The question is at which biaxial strain in the (001) plane the maximum zone-centre phonon frequency without LO shift of Au2Pb (cubic Laves) reaches 186.47 cm⁻¹, within 0.30 cm⁻¹. We answer it with PBEsol calculations in GPAW. The available runs are at -2, -1, 0, +1 and +2 % only.

The first run, at 0 %, gives 190.73 cm⁻¹. This is above the target, and one run is not enough to know which way to move. At +1 % the result is 186.94 cm⁻¹. Right direction, too short a step. At +2 %, further on, we get 185.66 cm⁻¹. So the search ends without a match. +1 % and +2 % are adjacent settings that bracket 186.47 cm⁻¹, but neither is close enough. Of the two, +1 % is closer, giving 186.94 cm⁻¹. A linear estimate puts the crossing at about +1.4 %.